**Value of share of Ta replaced by V giving a required formation energy for Ta2O5 (C2/c)**

Runs with PBEsol in GPAW determine at which share of Ta replaced by V the formation energy of Ta2O5 (C2/c) comes to −2.236 eV/atom, within 0.030 eV/atom. No settings other than 0, 25, 50, 75 and 100 % are available for runs.

A first run at 0 % yields −2.855 eV/atom.

Run one, at the limit of the range, gave too low a value, which leaves the settings on one side. Of these, 50 % is next and yields −2.518 eV/atom.

A straight line through the last two runs reaches the target at about 92 %. The nearest available setting, 100 %, gives −2.227 eV/atom.

The result is within the tolerance, and the search stops.